Finding the pressure that gives ZrHf2O6 (P-3m1) a chosen volume per atom

Question: at which pressure does the volume per atom of ZrHf2O6 (P-3m1) reach 10.77 Å³, within 0.03 Å³? Calculations with PBE in VASP 6.6.1 answer it. The accessible settings are limited to 0, 5, 10 and 15 GPa.

First run: 0 GPa, giving 10.97 Å³. 5 GPa is chosen next, because the value is too high and pressure lowers the volume per atom. It gives 10.76 Å³.

This lies within the tolerance of the target, so no further run is needed. Total: two runs. By interpolation, the setting for exactly 10.77 Å³ is about 4.76 GPa.